## Determination of the number of layers at which GaSe (R3m) attains a prescribed band gap

At which number of layers does the band gap of GaSe (R3m) come to 1.26 eV, within 0.04 eV? Calculations with PBE, carried out in GPAW 26.7.0, are used to answer this. The structures entering these calculations were taken from an earlier relaxation with rev-vdW-DF2. A run may be performed at each of the settings 1, 2, 3 and 4 layers, but at no other setting.

A first run is made at 4 layers. It gives 1.14 eV. The first run, at the extreme setting, gave a value that was too low, which leaves only one direction open. The run at 2 layers comes next and yields 1.48 eV. With the target bracketed by the runs at 2 layers and 4 layers, the next setting is 3 layers, which lies in between. It yields 1.25 eV. This is within the tolerance, and the search ends here.